For TaSi4Ge2C3 (P3m1), I determine with GFN1-xTB calculations in tblite the pressure at which the lattice parameter a comes to 3.032 Å within 0.001 Å. The settings available to me were 0, 0.5, 1 and 2 GPa, and I have no results in between.

My first run, at 0 GPa, gives 3.035 Å. At this point my result was too high. It is known that pressure usually shortens the lattice parameters, so the next setting I chose was 1 GPa, and it yielded 3.029 Å.

A linear estimate from the last two points gives about 0.50 GPa. I therefore run at 0.5 GPa, the nearest available setting, and get 3.032 Å. This matches the target of 3.032 Å within the tolerance, so I stopped the search after three runs.

The following table collects these runs in the order I made them.

```
pressure (GPa)  a (Å)
0               3.035
1               3.029
0.5             3.032
```